Searching among crystals of space group Imm2 for a target minimum direct gap

This section identifies a crystal among 9 crystals of space group Imm2 whose minimum direct gap equals 1.283 eV within 0.100 eV. Each candidate is calculated in turn with PBEsol in SIESTA 5.4.2. Before computing these values, we optimize the structures with PBE.

For every candidate, the mean atomic mass is already known and appears in the table below.

```
candidate   mean atomic mass (u)
KLaHf2O6                      63
MgZn4Te4Se                    88
ZnCd4Te5                     115
YAlGaN3                       38
BaSrTi2O6                     42
In5AsP4                       77
SiGe                          50
YScInN3                       48
LaYAl2O6                      38
```

The choice of candidates follows a trend seen in earlier results for crystals of space group Imm2. In these, a higher mean atomic mass usually comes with a smaller minimum direct gap. Our first calculation, for ZnCd4Te5, gives 0.614 eV. The value falls short of the target. We therefore choose MgZn4Te4Se, whose mean atomic mass is lower at 88 u, and obtain 1.246 eV. This makes it the crystal sought, and the search stops here.